# Tuning the mean nearest-neighbour distance of MgZn2O3 (Cm) by biaxial strain in the (100) plane

For MgZn2O3 (Cm), the mean nearest-neighbour distance should reach 1.969 Å, give or take 0.001 Å. The setting varied is the biaxial strain in the (100) plane, and each run uses r2SCAN in VASP. Runs are available only at the following settings: 0, +1.2, +2.4 and +3.6 %.

Starting at +2.4 %, the calculation gives 1.983 Å.

Going to +1.2 % is the natural next step, because the value is too high and stretching a crystal usually moves its atoms apart. The run at +1.2 % gives 1.976 Å.

A straight line through the last two runs reaches the target at about 0.0 %. The nearest available setting is 0 %, which gives 1.969 Å.

That falls within the tolerance, which completes the search in three runs.